**A screen of crystals that contain niobium for a chosen Debye temperature**

We want to find which of 12 crystals that contain niobium has a Debye temperature of 152.5 K, within 10.0 K. We calculate the Debye temperature for one candidate at a time with PET-OMat-S in UPET 0.3.1.

Earlier calculations give the mean nearest-neighbour distance of each candidate, as listed below.

| candidate | structure | mean nearest-neighbour distance (Å) |
|---|---|---|
| Hf2TiNb2C2N3 | Imm2 | 2.21 |
| Ta2Nb2WB5 | R-3m | 2.28 |
| Ta3NbC4 | Cmmm | 2.23 |
| TiNbSi2Ge2 | C2 | 2.60 |
| TaNb | CsCl type | 2.87 |
| ZrNb2MoO8 | Pmm2 | 2.13 |
| Nb3CrC2N2 | Cm | 2.15 |
| MgNbPt2 | P4/mmm | 2.80 |
| TiTaNbC3 | I4mm | 2.18 |
| Zr2Nb3N5 | I4/mmm | 2.23 |
| NbVC2 | Fd-3m | 2.15 |
| Ta3Nb5N8 | P3m1 | 2.24 |

The choice follows a trend from earlier results. In crystals that contain niobium, the Debye temperature is mostly lower when the mean nearest-neighbour distance is larger.

We begin the search with Zr2Nb3N5. Its Debye temperature comes out as 537.7 K. Because the result is too high, we move to a larger mean nearest-neighbour distance and choose TaNb (2.87 Å). Its result is 155.7 K. This matches 152.5 K within the tolerance, so the search ends here after two runs.